I am looking for a crystal among 14 zinc-doped crystals whose substitution energy is 4.074 eV, within 0.200 eV. Each candidate is calculated in turn with PBEsol in Quantum ESPRESSO.

Earlier calculations provide the change in volume per atom for all candidates, listed here.

<table>
<tr><th>candidate</th><th>crystal structure</th><th>defect</th><th>change in volume (%)</th></tr>
<tr><td>InCuSe2</td><td>I-42d</td><td>Zn-doped, cell of 32 atoms</td><td>-1.809</td></tr>
<tr><td>YAlIn2N4</td><td>Pm</td><td>Zn-doped, cell of 32 atoms</td><td>-2.307</td></tr>
<tr><td>Co2Cu</td><td>P-3m1</td><td>Zn-doped, cell of 27 atoms</td><td>0.757</td></tr>
<tr><td>AlN</td><td>rock salt</td><td>Zn-doped, cell of 32 atoms</td><td>1.239</td></tr>
<tr><td>LiNbO3</td><td>R-3</td><td>Zn-doped, cell of 40 atoms</td><td>-0.312</td></tr>
<tr><td>AlGaCO</td><td>P3m1</td><td>Zn-doped, cell of 36 atoms</td><td>-0.016</td></tr>
<tr><td>Co2NiSi6</td><td>P-3m1</td><td>Zn-doped, cell of 36 atoms</td><td>1.583</td></tr>
<tr><td>AlGa2As2P</td><td>I-4m2</td><td>Zn-doped, cell of 30 atoms</td><td>-0.284</td></tr>
<tr><td>Li2O</td><td>antifluorite</td><td>Zn-doped, cell of 24 atoms</td><td>7.170</td></tr>
<tr><td>GaIn2P3</td><td>P3m1</td><td>Zn-doped, cell of 24 atoms</td><td>-2.479</td></tr>
<tr><td>Sc2CdO4</td><td>R3m</td><td>Zn-doped, cell of 28 atoms</td><td>-2.655</td></tr>
<tr><td>AlBP2</td><td>P-4m2</td><td>Zn-doped, cell of 32 atoms</td><td>-0.884</td></tr>
<tr><td>Sc3In2N5</td><td>C2/m</td><td>Zn-doped, cell of 30 atoms</td><td>-1.229</td></tr>
<tr><td>CuCSN</td><td>P6_3mc</td><td>Zn-doped, cell of 32 atoms</td><td>1.057</td></tr>
</table>

For zinc-doped crystals, earlier results suggest that a larger change in volume per atom mostly goes with a higher substitution energy, and the choice of candidates follows this.

First candidate: Zn-doped AlBP2, with a substitution energy of 0.733 eV. Below target. The next choice is Zn-doped Co2NiSi6, with a larger change in volume per atom of 1.583 %, giving 2.722 eV. The value falls short, so I move to Zn-doped Li2O, where the change in volume per atom is larger (7.170 %). It gives 4.065 eV. That matches the target of 4.074 eV, and the search stops after three runs.